### Setting the density of Fe4Co3Ni (Im-3m) by varying the strain along [111] under uniaxial stress

Calculations with MEAM in LAMMPS are used to find the strain along [111] under uniaxial stress at which Fe4Co3Ni (Im-3m) has a density of 8.12 g/cm³, to within 0.01 g/cm³. No settings other than -2, -1, 0, +1 and +2 % were considered in the runs.

The first calculation, at 0 %, results in 8.21 g/cm³. It is known that stretching a crystal usually lowers its density. As the current value is too high, +1 % is run next and gives 8.16 g/cm³. Linear estimation from the last two results gives about +1.8 %. At +2 %, the nearest setting available, 8.12 g/cm³ is obtained. This is within the tolerance, and the search is ended.